Screening of crystals that contain lithium for a target band gap

We searched 13 crystals that contain lithium for a crystal whose band gap equals 1.742 eV to within 0.100 eV, calculating one candidate at a time with PBE in CP2K 2026.2. Structural relaxation had been carried out beforehand with PBEsol, and those structures were used without change.

The following table gives the mean atomic mass of each candidate, which was available beforehand.

```
candidate    structure  mean atomic mass (u)
SrLi2TaNbO7     P4/nmm                  40.6
Li7NbO6             R3                  17.0
Li8PbO6            R-3                  23.9
Li6AsN           P-6m2                  16.3
Li2W3O9          P-3m1                  50.7
LiNbO3            Pnma                  29.6
LiInPb2O6         Pmm2                  63.2
RbLiH2O2            Pm                  21.1
LiAgF2        P6_3/mmc                  38.2
Li2TiGeO5       P4/nmm                  23.8
LiAl4Au           Cccm                  52.0
LiGa2AgO4         P3m1                  39.8
LiAl2Ag2        P4/nmm                  55.3
```

Earlier results for crystals that contain lithium had shown a tendency for those with a higher mean atomic mass to have a smaller band gap, and the search made use of this.

The search began with Li8PbO6, which gave 2.735 eV.

The value was above the target. A crystal with a higher mean atomic mass, LiAgF2 at 38.2 u, was calculated next and yielded 1.788 eV.

With this result, the crystal that was looked for had been found.